Objective: one of 8 crystals of two elements with a mean nearest-neighbour distance of 2.52 Å, to within 0.01 Å. Method: rMS-RPBEl in VASP 6.6.1, one candidate per run. For guidance, the already known mean atomic mass of the candidates is tabulated below.

| candidate | mean atomic mass (u) |
|---|---|
| GaN (zinc blende) | 41.9 |
| Be2Ge (antifluorite) | 30.2 |
| PdSe2 (Pnnm) | 88.1 |
| PtSe2 (Pnnm) | 117.7 |
| TiS2 (Pca2_1) | 37.3 |
| CoSi (CsCl type) | 43.5 |
| NbMo2 (P4/mmm) | 94.9 |
| RuSi2 (P4/mmm) | 52.4 |

Previous results for crystals of two elements establish a tendency for the mean nearest-neighbour distance to be larger where the mean atomic mass is higher. The search makes use of this.

Starting with GaN, the mean nearest-neighbour distance is 1.96 Å.

The result is too low. Next is a crystal with a higher mean atomic mass: PtSe2, with 117.7 u. It gives 2.52 Å.

As this result lies within tolerance of the target value, this crystal is the one sought.